Search among crystals that contain rhodium for a specified density of states near the Fermi level

Which of 9 crystals that contain rhodium has a density of states near the Fermi level of 0.669 states/eV per atom within 0.030 states/eV per atom? To answer this, candidates were calculated one after another using r2SCAN as implemented in VASP. The atomic positions and cell parameters used were those obtained from a previous PBE relaxation.

Known values of mean atomic mass for the candidates are collected in the table below.

```
candidate  structure  mean atomic mass (u)
Co2AgRh         P3m1                 82.16
Al6CoRh        P-6m2                 40.47
LaRh2As2      P4/nmm                 98.91
RhMo            R-3m                 99.43
Mn3Al3Rh2      P-6m2                 56.45
CuRh3           Pmmm                 93.07
Al3CoPtRh       P4mm                 72.98
CoRh       CsCl type                 80.92
RhGe       CsCl type                 87.77
```

Earlier results for crystals that contain rhodium show that those with a higher mean atomic mass mostly have a higher density of states near the Fermi level, and this trend was used to guide the choice of candidates. Starting with Al6CoRh, the calculated density of states near the Fermi level is 0.175 states/eV per atom. Being below the target, this result points to a higher mean atomic mass. Al3CoPtRh, with 72.98 u, was therefore calculated next and gives 0.301 states/eV per atom. As the result falls short of the target, we turned to CuRh3, whose mean atomic mass is higher (93.07 u). The calculated value is 1.280 states/eV per atom. A straight line through the last two results puts the target at a mean atomic mass of about 80.53 u. Of the remaining candidates, CoRh comes closest (80.92 u), and it gives 0.661 states/eV per atom. This is the crystal sought, identified after four runs.